# The density of crystals that contain arsenic: a targeted search

The question addressed here is which of 14 crystals that contain arsenic has a density of 2.8 g/cm³, within 0.1 g/cm³. The density is calculated with PET-MAD-S 1.6+D3(BJ) in UPET 0.3.1, one candidate at a time. Prior to the search, the mean atomic mass of each candidate is known. These values are given below.

| candidate | structure | mean atomic mass (u) |
|---|---|---|
| GaInAsP | Pm | 72.6 |
| In6As5P | P3m1 | 91.2 |
| As2Te3 | R-3m | 106.5 |
| Ga2In2Sb3As | Cm | 101.2 |
| In3SbAsP | Cm | 95.4 |
| Zr4As4C | I4/mmm | 75.2 |
| ZnCdAsI | P3m1 | 94.9 |
| AsPTe3 | P2/m | 97.7 |
| As2S3 | P2_1/c | 49.2 |
| Al2GaAsP2 | P3m1 | 43.4 |
| In5As3P2 | R3m | 86.1 |
| In6Sb2As3P | Pmm2 | 99.0 |
| Sc2In2As3F3 | C2 | 60.1 |
| Al10SbAsP8 | Pm | 35.7 |

In earlier results for crystals that contain arsenic, the mean atomic mass and the density mostly rise together: a higher mean atomic mass goes with a higher density. This is used to select candidates. The first crystal calculated is GaInAsP, with the result 5.1 g/cm³. The result lies above the target. Moving to a lower mean atomic mass, the next candidate is Al10SbAsP8, at 35.7 u, and it gives 2.8 g/cm³. This crystal is the one looked for, and no further candidates need to be examined.